Locating a chosen effective electron mass within crystals of space group Pmmm

To find which of 13 crystals of space group Pmmm has an effective electron mass of 0.277 mₑ within 0.020 mₑ, I calculated the candidates one by one with PBE in CP2K. For reference, the candidates and their minimum direct gap, known from earlier calculations, are:

| candidate | minimum direct gap (eV) |
|---|---|
| Cs2Pb2I3Br3 | 1.37 |
| CsPbICl2 | 2.91 |
| LiAlS2 | 0.79 |
| CsPbIBr2 | 2.57 |
| BaSrTiSnO6 | 2.53 |
| Si2GeSnO8 | 1.58 |
| Sc6AlInN8 | 0.52 |
| SiGe2SnO8 | 0.91 |
| BaCaZrHfO6 | 3.48 |
| CsPbIF2 | 3.06 |
| TiGeO4 | 1.19 |
| SrHfTiPbO6 | 2.32 |
| BaZrHfPbO6 | 3.60 |

Among crystals of space group Pmmm, a larger minimum direct gap has mostly gone with a larger effective electron mass in earlier results, and I chose candidates accordingly.

The effective electron mass of SrHfTiPbO6, the first candidate, is 0.778 mₑ.

The value is above the target. Moving to a smaller minimum direct gap, I calculated Sc6AlInN8, whose minimum direct gap is 0.52 eV, and found 0.266 mₑ.

The search therefore ends here, with this crystal as the one sought.